Suppose we need a crystal with a band gap of 3.4 eV, within 0.1 eV, from a set of 9 crystals of space group P-1. Calculations with AM05 in SIESTA are done for one candidate after another.

Earlier calculations give the volume per atom for every candidate, as listed in the following table.

| candidate | volume per atom (Å³) |
|---|---|
| TiTlAsSe5 | 29.266 |
| K4PbO4 | 21.059 |
| LaB2BrO4 | 14.009 |
| PdBiSb | 24.008 |
| LaB2ClO4 | 13.444 |
| V2O5 | 13.332 |
| K4TiO4 | 18.907 |
| Sc2AlGaN4 | 10.178 |
| Y4Al2Si4SnPb | 20.906 |

The choice is guided by a trend seen in earlier results for crystals of space group P-1: a larger volume per atom mostly comes with a smaller band gap. The first candidate is K4PbO4, and its band gap comes out as 1.8 eV. The result is too low. Following the rule of thumb, we pick LaB2ClO4, which has a smaller volume per atom of 13.444 Å³, and obtain 4.4 eV. Being above the target, this points to a larger volume per atom, so we try LaB2BrO4 at 14.009 Å³. It yields 3.5 eV. It matches the target of 3.4 eV, and the search stops with this crystal.